### Search over biaxial strain in the (001) plane for a set volume per atom in Zr2Al (I4/mcm)

This entry looks for the biaxial strain in the (001) plane at which Zr2Al (I4/mcm) has a volume per atom of 20.83 Å³, within 0.02 Å³. The runs use r2SCAN in VASP. The settings that can be computed are -1, -0.5, 0, +0.5 and +1 %.

At 0 %, the first result is 21.01 Å³. The last result was too high. The choice of the next setting follows from the fact that stretching a crystal usually gives it more volume. That setting is −0.5 %. It yields 20.90 Å³. By a straight line through the last two results, the target lies at about −0.82 %. −1 % is the nearest setting that can be used. It gives 20.78 Å³. The search ends without a match. The target of 20.83 Å³ falls between the results for the neighbouring settings −1 % and −0.5 %. Neither result is within the tolerance. The best is −1 %, with 20.78 Å³. A straight line between them would reach the target at about −0.79 %.